**Finding the biaxial strain in the (001) plane at which MgSiO3 (C2/m) reaches a target density**

At which biaxial strain in the (001) plane does the density of MgSiO3 (C2/m) reach 3.68 g/cm³, within 0.01 g/cm³? We answer this with PBEsol calculations in VASP 6.6.1. The available settings are -1, 0, +1 and +2 %. Runs at any other setting are not possible.

Our first calculation is at 0 %. It yields 3.64 g/cm³.

With the value too low, and knowing that stretching a crystal usually lowers its density, we choose −1 %. This run gives 3.68 g/cm³. The value matches 3.68 g/cm³ within the tolerance, and no further run is needed.